The search covers 10 crystals of space group P6_3/mmc that contain oxygen. Target: a band gap of 1.021 eV, tolerance 0.100 eV. Each candidate is calculated separately with r2SCAN+rVV10 in VASP 6.6.1. Structural relaxation was done separately, with PBEsol, prior to these calculations.

The mean atomic mass of each candidate is already known and is listed below.

```
candidate  mean atomic mass (u)
LaScO3                       46
CoAgO2                       50
AlInO3                       38
NiAgO2                       50
Mg4Ga2O7                     27
GaInO3                       47
ScInO3                       42
GaCuO2                       41
InCuO2                       53
ScGaO3                       33
```

Earlier results for crystals of space group P6_3/mmc that contain oxygen show that a higher mean atomic mass mostly goes with a smaller band gap. This guides the choice among crystals of space group P6_3/mmc that contain oxygen.

Candidate 1: ScInO3. Result: 2.910 eV. To bring the value down, a crystal with a higher mean atomic mass is taken: InCuO2, at 53 u. Its result is 0.687 eV. Since the value falls short of the target, CoAgO2 is chosen next for its lower mean atomic mass of 50 u. Result: 1.054 eV. This crystal is the one sought. The search is complete.